### Finding the biaxial strain in the (001) plane that gives Ba3HfTi2O9 (Pmm2) the wanted band gap

The goal is a band gap of 2.619 eV, within 0.005 eV, for Ba3HfTi2O9 (Pmm2). The setting to adjust is the biaxial strain in the (001) plane, and each run uses r2SCAN in VASP. For this exercise, the available settings are limited to -0.8, 0, +0.8 and +1.6 %.

At +0.8 %, the first run gives 2.550 eV. This is too low, and a single run does not show which way to go, so a second run is made at -0.8 %. It gives 2.622 eV. That is close enough to 2.619 eV to lie within the tolerance, so the search stops after two runs.